For LaYAl2O6 (R32), the strain along [0001] under uniaxial stress giving a band gap of 4.50 eV, with a tolerance of 0.01 eV, was searched for. The calculations were carried out at the PBEsol level using Quantum ESPRESSO 7.5. The accessible settings are restricted to -3, -2, -1 and 0 %, and no runs are possible at any other value.

A first calculation was made at -3 %, yielding 4.47 eV. A value below the target was obtained in the first run, which used a setting at one end of the range. The search is therefore continued on the one remaining side, with -1 %. The result is 4.53 eV. Drawing a straight line through the last two points yields about -2.0 % for the target. The next run was therefore performed at -2 %, giving 4.50 eV. The tolerance is met, and the search is concluded with three runs in total.